## Setting the share of In replaced by Ga to reach a target lattice parameter c in ScIn3O6 (R3)

Using WC in GPAW, we searched for the share of In replaced by Ga at which ScIn3O6 (R3) has a lattice parameter c of 14.19 Å, within 0.04 Å. Only 0, 33.3, 66.7 and 100 % are available as settings for the runs.

A first calculation at 0 % yields 14.47 Å. Since the first run used an extreme setting and came out too high, the search could only continue in one direction. 33.3 % was next and gave 14.18 Å. This meets the target within the tolerance. The search required two runs. By interpolation, the value would be exactly 14.19 Å at about 32.2 %.